## Finding a crystal with a given ionisation energy among films that contain hafnium

The question was which of 13 films that contain hafnium reaches an ionisation energy of 6.789 eV within 0.100 eV, and we answered it by calculating one candidate at a time with PBE in VASP 6.6.1. Before the calculations, the structures were relaxed with a different method, PBEsol.

For each candidate the band gap is already known from earlier calculations:

```json
[
  {"candidate": "Y2HfSiO7(010)", "crystal structure": "Cm", "film": "9.2 Å", "band gap (eV)": 3.9},
  {"candidate": "BaHfN2(11-20)", "crystal structure": "R3m", "film": "9.1 Å", "band gap (eV)": 0.4},
  {"candidate": "SrHfO3(100)", "crystal structure": "I4/mcm", "film": "11.4 Å", "band gap (eV)": 4.0},
  {"candidate": "ZrHfSe2O2(010)", "crystal structure": "–", "film": "7 Å, Se at the surface", "band gap (eV)": 0.2},
  {"candidate": "RbHfAgTe3(010)", "crystal structure": "P2_1/m", "film": "4.2 Å", "band gap (eV)": 1.5},
  {"candidate": "HfSiO4(110)", "crystal structure": "I4_1/amd", "film": "7.0 Å", "band gap (eV)": 4.3},
  {"candidate": "ZrHfO4(010)", "crystal structure": "Pc", "film": "10.5 Å", "band gap (eV)": 4.0},
  {"candidate": "Hf3Si2O10(001)", "crystal structure": "–", "film": "8 Å, Si at the surface", "band gap (eV)": 3.4},
  {"candidate": "HfTiO4(100)", "crystal structure": "I-4m2", "film": "7.8 Å", "band gap (eV)": 3.0},
  {"candidate": "HfSO(001)", "crystal structure": "P2_13", "film": "5.6 Å", "band gap (eV)": 2.6},
  {"candidate": "HfSnO4(010)", "crystal structure": "Cmmm", "film": "13.7 Å", "band gap (eV)": 1.8},
  {"candidate": "Cs2HfCl6(111)", "crystal structure": "Fm-3m", "film": "5.9 Å", "band gap (eV)": 4.4},
  {"candidate": "ZrHfS4(010)", "crystal structure": "P2_1/m", "film": "7.5 Å", "band gap (eV)": 1.2}
]
```

The choice is guided by earlier results for films that contain hafnium, in which a larger band gap mostly came with a higher ionisation energy.

We started with ZrHfS4(010), which gives 5.570 eV.

Since the result is too low, we chose HfSO(001), whose band gap is larger at 2.6 eV, and obtained 5.690 eV.

As this falls short of the target, we moved to Y2HfSiO7(010), a crystal with a larger band gap (3.9 eV), which gives 5.685 eV.

Against the rule of thumb, Y2HfSiO7(010) took the value further from the target, which shows that the band gap alone does not decide the outcome. The search went on. Since the result is too low, we chose Cs2HfCl6(111), whose band gap is larger at 4.4 eV, and obtained 6.841 eV.

The target, 6.789 eV, is thus matched within the tolerance, and the search ends with this crystal after four runs.